The question here is at which share of Hf replaced by Zr the band gap of HfO2 (P2_1/c) reaches 6.52 eV, within 0.02 eV. We answer it with PBE0@PBE calculations in GPAW. The atomic positions and cell shapes were relaxed in advance, using PBEsol. The available settings are limited to 0, 25, 50, 75 and 100 %.

Our first try is at 100 %, which gives 6.31 eV. The first run already used a setting at one end of the range, and its result came out too low. That leaves only the settings on one side, so the next run uses 75 %, which gives 6.37 eV. The last step went the right way but not far enough, so we go on to 25 %. It gives 6.52 eV. This lies within the tolerance around the target of 6.52 eV, and the search stops after three runs.